The question was which of 8 crystals of space group P3m1 reaches a maximum zone-centre phonon frequency without LO shift of 708 cm⁻¹ within 20 cm⁻¹, and we answered it by calculating one candidate at a time with PET-MAD-S 1.6 in UPET. Earlier calculations provide the bulk modulus for the candidates, as summarised in the table.

\begin{tabular}{lr}
\hline
candidate & bulk modulus (GPa) \\
\hline
GeSn2Pb3 & 39 \\
GaCuS2 & 75 \\
Hf2WCN2 & 274 \\
Mg2Zn3BeTe6 & 43 \\
CuAuPdSn2 & 95 \\
AlGaBP3 & 98 \\
HfNbSi & 129 \\
TaAl2WN4 & 240 \\
\hline
\end{tabular}

Earlier results for crystals of space group P3m1 show that those with a higher bulk modulus mostly have a higher maximum zone-centre phonon frequency without LO shift, which guides the choice among these candidates.

The first candidate is GeSn2Pb3, whose maximum zone-centre phonon frequency without LO shift comes out as 180 cm⁻¹. Too low, so a higher bulk modulus was needed next. Hf2WCN2, with a bulk modulus of 274 GPa, yields 712 cm⁻¹. The result falls within the tolerance, so this is the crystal the search was looking for.